You want to know what biaxial strain in the (0001) plane brings the strain normal to the plane of TaNbTe4 (P-6m2) to -0.94 %, give or take 0.09 %. I find out with rev-vdW-DF2 in VASP. Keep in mind that the setup allows -2, -1, +1 and +2 % and nothing else.

Starting at -1 %, I get a value of 0.41 %. At this point the result is too high, and a crystal that is stretched in a plane usually gets thinner across it. That points to +2 %, and the run there gives -0.93 %. This meets the target -0.94 % within the tolerance, so no further runs are needed.